### A target shear modulus among crystals that contain aluminium

We search 14 crystals that contain aluminium for a shear modulus of 88.45 GPa, within 2.00 GPa, calculating one candidate after another with PET-OMat-S as implemented in UPET.

Each candidate's formation energy has been calculated before, and the values are gathered here.

| candidate | structure | formation energy (eV/atom) |
|---|---|---|
| Al4GaIr5 | P4/mmm | -0.836 |
| Al3Ga3Fe2 | P2/m | -0.277 |
| AlGa3InSb4As | Cm | -0.165 |
| ZnAl2FeNi2 | Pm | -0.403 |
| TiAlWMo | F-43m | -0.133 |
| TaAl10Co | R-3 | -0.134 |
| Al2GaIn9N12 | P31m | -0.186 |
| TaNbAlMo3 | Cmm2 | -0.093 |
| Sc5Al2InN8 | I-4m2 | -1.336 |
| Al5Cu3Ag2 | C2/m | -0.118 |
| Al2Ga2Sb3As | Amm2 | -0.197 |
| AlCoCu2 | P4mm | -0.152 |
| Al2InNi | P2/m | 0.003 |
| Al2Fe6Si3Sn | P3m1 | -0.239 |

For crystals that contain aluminium, a higher formation energy has mostly gone along with a lower shear modulus in earlier results. That trend guides which candidate to try.

1. Starting with TaNbAlMo3, the calculation gives 59.87 GPa.
2. Too low, so a lower formation energy is called for. The next choice is Al4GaIr5, at -0.836 eV/atom, and it yields 88.00 GPa.

It therefore matches the target of 88.45 GPa, and the search is complete.